We sought the biaxial strain in the (0001) plane at which the density of GaBP2 (R3m) reaches 3.856 g/cm³ within 0.010 g/cm³, using PBE+D4 calculations in CP2K. Calculations are available only at the following settings: -2, -1, 0, +1 and +2 %.

At 0 %, the calculation gives 3.790 g/cm³.

It is known that stretching a crystal usually lowers its density. As the value so far was too low, the search moved to -1 %, where the result was 3.855 g/cm³.

With the target of 3.856 g/cm³ reproduced within the tolerance, the search is complete.